# Control of the change in volume per atom of Si7Ge2Sn7 (P3m1) through the pressure

To find the pressure that gives Si7Ge2Sn7 (P3m1) a change in volume per atom of -1.51 % within 0.20 %, I ran a series of PBEsol calculations with GPAW 26.7.0. I could run the calculations only at the following settings: 1, 2, 3 and 4 GPa.

The first run, at 2 GPa, gave -3.12 %. The result lay below the target, and with only one run the direction was unclear. A run at 3 GPa gave -4.47 %.

The last two runs, joined by a straight line, point to about 0.8 GPa. I therefore calculated at 1 GPa and obtained -1.64 %. This falls within the tolerance, and the search was complete.